# Screening crystals that contain nickel for a desired density

The aim is to identify which of 11 crystals that contain nickel has a density of 7.909 g/cm³, to within 0.300 g/cm³. The density is calculated with SevenNet-0 in SevenNet, one candidate at a time. The mean atomic mass of each candidate is already known and is listed in the following table.

```
candidate	mean atomic mass (u)
FeCoNiPt (Pmmm)	92.14
La2InNi2 (P4/mbm)	102.01
Ni2CuO3 (I4/mmm)	38.15
FeCoNi2 (Pmm2)	58.04
ZrZnNi4 (F-43m)	65.23
Mg2Ni3N (R-3m)	39.78
Ni2CuSn (Ama2)	74.91
Ni4Pt4Si7Ge (Pm)	80.27
InNiAu (P6_3/mmc)	123.49
LuNiAg2O4 (C2/m)	64.17
Al2Co2NiCu (P-4m2)	49.01
```

The choice of candidates draws on earlier results for crystals that contain nickel, which indicate that a higher mean atomic mass mostly goes together with a higher density.

1. For Al2Co2NiCu, the first crystal considered, the density comes out as 5.700 g/cm³.
2. The result is below the target, which points to a crystal with a higher mean atomic mass. For Ni2CuSn, with a mean atomic mass of 74.91 u, the value obtained is 9.352 g/cm³.
3. A linear estimate from the last two results puts the target near a mean atomic mass of 64.68 u. The closest remaining candidate is LuNiAg2O4 (64.17 u), which yields 7.581 g/cm³.
4. A straight line through the last two results places the target at a mean atomic mass of about 66.16 u. Of the remaining candidates, ZrZnNi4 comes nearest, with 65.23 u, and it gives 8.339 g/cm³.

Judging from the results and the rule that guided the search, the wanted crystal should have a mean atomic mass between 64.17 u and 65.23 u. Since no untried candidate falls in this range, the search stops at this point. In all, four runs were made. The closest was LuNiAg2O4, at 7.581 g/cm³, compared with a target of 7.909 g/cm³.